The task is to find, among 9 films that contain lead, one with a minimum direct gap of 1.274 eV within 0.060 eV. Each candidate is calculated in turn with r2SCAN in VASP 6.6.1. Earlier calculations give the following values of mean nearest-neighbour distance for the candidates.

| candidate | crystal structure | film | mean nearest-neighbour distance (Å) |
|---|---|---|---|
| PbCl2(010) | Pnma | 9.0 Å | 2.767 |
| MgSnPbSe3(11-20) | P3m1 | 4.1 Å | 2.681 |
| Sn2Pb3Se4S(11-20) | R3m | 6.4 Å | 2.690 |
| Sn4PbTe4Se(100) | I4/mmm | 4.4 Å | 2.931 |
| SnPbTe2(110) | P4/mmm | 19.4 Å | 3.089 |
| CdPbSe2(10-10) | P6_3mc | 11.0 Å | 2.709 |
| Sn4PbSe5(100) | I4/mmm | 4.2 Å | 2.771 |
| Li2GePbS4(100) | I-42m | 16.2 Å | 2.372 |
| Pb5Se2S3(11-20) | R-3m | 8.5 Å | 2.774 |

For films that contain lead, earlier results suggest that a larger mean nearest-neighbour distance mostly comes with a smaller minimum direct gap. The candidates are picked with this in mind.

First comes Pb5Se2S3(11-20). Its minimum direct gap is 1.564 eV.

The result lies above the target, so Sn4PbTe4Se(100), whose mean nearest-neighbour distance is larger at 2.931 Å, is tried. It gives 1.303 eV.

Sn4PbTe4Se(100) meets the target with 1.303 eV, after two runs.